Controlling the mean nearest-neighbour distance of WSiC2 (R3m) through the thickness of a film with (11-20) faces

We searched for the thickness of a film with (11-20) faces that brought the mean nearest-neighbour distance of WSiC2 (R3m) to 1.895 Å, within 0.001 Å, using PBEsol calculations performed with VASP 6.6.1. The grid of settings comprised 4.6, 6.2, 7.7 and 9.3 Å only.

A first calculation was made at 7.7 Å and gave 1.888 Å.
Since the value was below the target and one run gave no indication of direction, a second calculation was performed at 6.2 Å, yielding 1.877 Å.
The last step had moved in the wrong direction, so the next run was made on the other side, at 9.3 Å. It gave 1.895 Å.
The result met the target of 1.895 Å within the tolerance, so no further runs were made.